We search 13 crystals of space group Pmm2 that contain molybdenum for a shear modulus of 59 GPa, within 6 GPa, running PET-OMat-S in UPET on a single candidate at each step.

Earlier calculations provide the following values of the mean nearest-neighbour distance for the candidates.

| candidate | mean nearest-neighbour distance (Å) |
|---|---|
| VMoN2 | 2.114 |
| TaNbMo2P4 | 2.495 |
| NbMoN2 | 2.205 |
| Ag2Pt2WMo3 | 2.745 |
| TaMoCN | 2.213 |
| NiMoSiGe | 2.547 |
| HfTiV2Mo8 | 2.737 |
| Ru12WMo3 | 2.688 |
| TaAgIrMo | 2.803 |
| Ni2Pt2WMo3 | 2.694 |
| WMoN2 | 2.185 |
| TaMoN2 | 2.208 |
| TaCrMo2P4 | 2.430 |

Among crystals of space group Pmm2 that contain molybdenum, a larger mean nearest-neighbour distance mostly goes with a lower shear modulus, according to earlier results. The search uses this to choose among the candidates. For the first candidate, Ru12WMo3, the calculation yields a shear modulus of 109 GPa. This is too high, so the next candidate has a larger mean nearest-neighbour distance: TaAgIrMo, at 2.803 Å. It gives 55 GPa. This crystal is the one the search looks for, so the search ends here.